We are looking for a transverse speed of sound of 4.92 km/s, within 0.20 km/s, among 10 crystals of space group P-43m. The transverse speed of sound is calculated for one crystal at a time, with PBEsol in VASP 6.6.1. Here is the mean nearest-neighbour distance of each candidate, taken from earlier calculations.

| candidate | mean nearest-neighbour distance (Å) |
|---|---|
| Si7C | 2.122 |
| ZnHg3Se4 | 2.535 |
| Na3CaYS4 | 2.679 |
| ZnHg3Te4 | 2.713 |
| Nb4Fe4SbAs3 | 2.456 |
| Ga4PN3 | 2.032 |
| CaMg7Ge4 | 2.779 |
| Al4PN3 | 1.992 |
| Ga3BN4 | 1.746 |
| ZnHg3S4 | 2.416 |

To choose the next candidate, we use a trend from earlier results for crystals of space group P-43m: where the mean nearest-neighbour distance is larger, the transverse speed of sound is mostly lower.

First up is CaMg7Ge4, with a result of 3.49 km/s. Since the result is too low, ZnHg3S4 comes next. Its mean nearest-neighbour distance of 2.416 Å is smaller. The calculation gives 1.66 km/s. This time the rule of thumb failed: ZnHg3S4 took us further from the target. The mean nearest-neighbour distance alone does not decide the outcome. Being below the target, the result points to a smaller mean nearest-neighbour distance. For Ga3BN4 (mean nearest-neighbour distance 1.746 Å), the calculation gave 4.85 km/s. So this crystal is the one we were looking for.